The question for CdHg3Te3S (Pmm2) is at which share of Hg replaced by Mg its volume per atom reaches 31.63 Å³, within 0.10 Å³. We answer it with PBE calculations in VASP 6.6.1. We can run the calculation at 0, 33.3, 66.7 and 100 %, but not at settings between these values.

Our first calculation was done at 0 %. It gives 34.08 Å³. The first run already used the setting at the end of the range, and its value came out too high. Only settings on one side remain, so the next run used 66.7 %, which gave 32.56 Å³. The last step went the right way but not far enough, so the next run is at 100 %, further on. It gives 31.56 Å³. This lies close enough to the target value of 31.63 Å³, so no further runs are needed.